Calculations with rSCAN in VASP are used to identify which of 12 crystals that contain aluminium has a band gap of 4.5 eV, to within 0.2 eV. They are done one candidate at a time. Before the present calculations, all structures were relaxed with PBEsol. The mean atomic mass is already known for each candidate and is listed below.

\begin{tabular}{lrr}
\hline
candidate & structure & mean atomic mass (u) \\
\hline
GaAlN2 & R-3m & 31 \\
Al2Ga3As5 & Imm2 & 64 \\
Al2CoIr & P4/mmm & 76 \\
SrAl4O7 & C2/c & 26 \\
Al3Co & P4/mmm & 35 \\
Al2SbAs & R3m & 63 \\
Al3GaO6 & R-3 & 25 \\
AlIn3Sb4 & Pmmm & 107 \\
LaAlO3 & R-3c & 43 \\
Sc2AlAuGe2 & Pmm2 & 77 \\
Al3AsP2 & P3m1 & 36 \\
Cr2AlSbSe6 & R3 & 73 \\
\hline
\end{tabular}

Since earlier results for crystals that contain aluminium show that a higher mean atomic mass mostly comes with a smaller band gap, the candidates are chosen with this in mind. We begin with Al3GaO6, which gives 5.7 eV. The value is above the target, which points to a higher mean atomic mass. Accordingly, LaAlO3 (mean atomic mass 43 u) is calculated and gives 4.6 eV. The result falls within the tolerance, and the search among the crystals stops here after two runs.